At which biaxial strain in the (110) plane does the mean nearest-neighbour distance of CuAuSn (I4/mmm) reach 2.696 Å, within 0.002 Å? Calculations with PBE in VASP answer this. Runs can be performed at -4.5, -3, -1.5 and 0 % and at no other setting.

A first run at −3 % yields 2.684 Å. Because stretching a crystal usually moves its atoms apart, a value that is too low calls for a move to 0 %. That setting gives 2.714 Å.

A straight line through the last two runs reaches the target at about −1.8 %. The nearest available setting, −1.5 %, gives 2.697 Å. The target 2.696 Å is met within the tolerance, which ends the search after three runs.